## Picking a crystal from crystals of three elements by its volume per atom

Among 12 crystals of three elements, the search looks for one whose volume per atom comes to 34.66 Å³, give or take 0.60 Å³, calculating candidates one by one with BLYP+D3(BJ) in VASP. Each candidate comes with a known mean atomic mass, collected in the table below.

```
candidate         structure  mean atomic mass (u)
Sr3SnO                Pm-3m                  79.5
TiNF                   Pmmn                  27.0
KTaO3      cubic perovskite                  53.6
K2NaCl3               P-3m1                  34.6
Mn3SnN                Pm-3m                  59.5
SrAuSi3                I4mm                  73.8
LiInPt                P-6m2                 105.6
Mn3SnH                Pm-3m                  56.9
Mg2ZnP2                P3m1                  35.2
BaTiO3                   Cm                  46.6
CsAuBr3              I4/mmm                 113.9
LiNO3                  R-3c                  13.8
```

In earlier calculations on crystals of three elements, a higher mean atomic mass has mostly been accompanied by a larger volume per atom, which gives the search a sensible direction.

First in line is SrAuSi3, with a calculated volume per atom of 19.14 Å³. That is too low, so the next candidate should have a higher mean atomic mass: CsAuBr3, with 113.9 u. It gives 34.50 Å³. With that, the target of 34.66 Å³ is met within the tolerance, and the search has found its crystal after two runs.